We look for the share of Al replaced by Ga that brings the density of AlCdBiTe (R3m) to 6.052 g/cm³, with a tolerance of 0.030 g/cm³. The calculations use HSE06 as implemented in the unnamed plane-wave code. Runs can be carried out at 0, 33.3, 66.7 and 100 % but not in between or beyond these settings.

The search begins at 0 %, with a result of 5.897 g/cm³. Next came 66.7 %, which gave 6.231 g/cm³. It was chosen because the first run, made at the outermost setting, had produced a value that was too low, leaving only the settings on one side.

From a linear estimate based on the last two runs, the target lies at about 31 %. Running at 33.3 %, the nearest available setting, yields 6.066 g/cm³. This is close enough to the target of 6.052 g/cm³, within the tolerance, and the search ends after three runs.